Finding a crystal with the right refractive index among crystals that contain tellurium

Which of 9 crystals that contain tellurium has a refractive index of 2.6, within 0.1? We calculate the refractive index with PBEsol in VASP, one candidate at a time. Earlier calculations give the minimum direct gap for every candidate, as shown in the following table.

| candidate | structure | minimum direct gap (eV) |
|---|---|---|
| Rb2Te | antifluorite | 2.139 |
| Cs2HgTe | Heusler | 1.960 |
| MgZn2BeTe4 | P3m1 | 1.645 |
| Cs2TeBr6 | Fm-3m | 2.187 |
| Na3CaYTe4 | P-43m | 2.453 |
| BeTeO4 | I-4 | 2.921 |
| Mg3Te2S | P3m1 | 1.601 |
| SrZrTeO2 | P4/mmm | 1.760 |
| KTeCN | Pbcm | 2.700 |

Earlier results tell us something helpful about crystals that contain tellurium: those with a larger minimum direct gap mostly have a lower refractive index. We let this guide the search.

1. The first candidate is Na3CaYTe4, and its refractive index comes out as 2.2.
2. We are below the target, so we go to SrZrTeO2, whose minimum direct gap of 1.760 eV is smaller. This gives 2.7.

This crystal matches the target closely enough, and the search is complete.